The task is to find, among 13 crystals that contain magnesium, one whose effective hole mass is 0.93 mₑ, within 0.06 mₑ. I calculate candidates one by one with vdW-DF-C09 in SIESTA 5.4.2. Here is the minimum direct gap for each candidate, as known from earlier calculations.

| candidate | structure | minimum direct gap (eV) |
|---|---|---|
| Mg3P2 | P-3m1 | 1.7 |
| MgZn2CdO4 | Pm | 0.9 |
| MgF2 | rutile | 6.8 |
| MgGeN2 | R-3m | 2.5 |
| Mg4SnTeSe4 | R3m | 1.5 |
| MgH2 | rutile | 4.5 |
| MgPb2TeSe2 | P-3m1 | 0.9 |
| MgZnCd2S4 | Cm | 1.7 |
| MgZnO2 | Ima2 | 1.8 |
| MgZn2SeS2 | P3m1 | 1.8 |
| MgSn7O8 | R3m | 1.1 |
| Mg2GeO4 | spinel | 2.9 |
| Mg4CdS5 | I-4m2 | 2.7 |

For crystals that contain magnesium, earlier results show the minimum direct gap and the effective hole mass mostly rising together. I use this to pick the next candidate.

The first candidate is Mg4CdS5, with an effective hole mass of 0.74 mₑ.

The result falls short, so a crystal with a larger minimum direct gap comes next. For Mg2GeO4 (2.9 eV) I get 0.87 mₑ.

Mg2GeO4 comes out at 0.87 mₑ, close enough to 0.93 mₑ, after two runs.